Mean nearest-neighbour distance of KLaRu2O6 (P4/mmm) as a function of biaxial strain in the (100) plane

At which biaxial strain in the (100) plane does the mean nearest-neighbour distance of KLaRu2O6 (P4/mmm) reach 2.0673 Å, within 0.0020 Å? We answer this with calculations using PBEsol in VASP 6.6.1. Only the following settings can be used in a run: -3, -2, -1 and 0 %.

The first setting tried is -3 %, which gives 2.0577 Å. The next run uses -2 % and gives 2.0687 Å. This choice follows from two facts: the value so far is too low, and stretching a crystal usually moves its atoms apart.

This lies within the tolerance around the target, and the search is complete after two runs. Exactly 2.0673 Å would lie at about -2.13 %, by interpolation between the runs.